This memo records a search for the share of Cl replaced by F at which KCl (rock salt) reaches a density of 2.08 g/cm³, give or take 0.02 g/cm³. All runs use PBEsol in VASP 6.6.1. I can run the calculation at 0, 25, 50, 75 and 100 % and at no other setting.

At 0 % the result is 2.03 g/cm³. I began at one end of the available settings. The value was too low, so the only settings left to try were on one side, and I continued with 50 %. It gave 2.14 g/cm³.

A linear estimate from the last two points puts the target near 23 %. I ran the closest setting, 25 %, and got 2.07 g/cm³. That meets the target within tolerance. I ended the search after three runs.